# Progress on adjusting biaxial strain in the (0001) plane to bring the density of Zr3Mo2N5 (R-3m) to a target value

We want to find the biaxial strain in the (0001) plane at which the density of Zr3Mo2N5 (R-3m) comes to 8.222 g/cm³, to within 0.006 g/cm³, using PBEsol calculations in VASP 6.6.1. The available settings are -1.5, -1, -0.5 and 0 %, and any answer must come from this list.

The first run, at 0 %, gives 8.109 g/cm³. Our current value was too low. Physics helps here: stretching a crystal usually lowers its density. That fixes the side of the next setting, -0.5 %, and the run there gave 8.147 g/cm³. The last two runs define a straight line that crosses the target at about -1.49 %. At -1.5 %, the closest setting we can use, the result is 8.224 g/cm³. This lies close enough to the target value of 8.222 g/cm³, so no further runs are needed.

The runs described so far are summarised below, in the order in which we made them.

```json
[
  {"strain (%)": 0, "density (g/cm³)": 8.109},
  {"strain (%)": -0.5, "density (g/cm³)": 8.147},
  {"strain (%)": -1.5, "density (g/cm³)": 8.224}
]
```